We determine, through calculations with r2SCAN in VASP, the strain along [100] under uniaxial stress at which the density of Ta3NbO10 (P1) equals 7.876 g/cm³ within 0.010 g/cm³. Only the settings -3, -1.5, 0, +1.5 and +3 % were available for the calculations, and any answer must be drawn from them.

We begin at +1.5 %, which yields 7.786 g/cm³.

The value so far was too low. Because stretching a crystal usually lowers its density, the next run used -1.5 %, which gave 7.895 g/cm³.

With the target bracketed by the runs at -1.5 % and +1.5 %, the next calculation at 0 % gives 7.841 g/cm³.

Between -1.5 % and 0 %, two neighbouring settings, the result crosses 7.876 g/cm³, but neither value is close enough to count. The best available is -1.5 %, which gives 7.895 g/cm³. Interpolating linearly between the two suggests that the target would be met at about -1.0 %.